Tuning the minimum direct gap of SnO2 (rutile) by biaxial strain in the (001) plane

To establish the biaxial strain in the (001) plane that gives SnO2 (rutile) a minimum direct gap of 0.44 eV, within 0.01 eV, a series of PBE calculations is run in CP2K. Calculations are available only at -3, -2, -1 and 0 %.

The first run, at 0 %, gives 0.27 eV. A value that is too low at the very edge of the range leaves only one direction open. Accordingly, -1 % is tried next, with a result of 0.35 eV.

A linear estimate from the last two runs places the target at about -2.1 %. The run is made at -2 %, the nearest available setting, and gives 0.44 eV. This lies within the tolerance, and no further runs are required.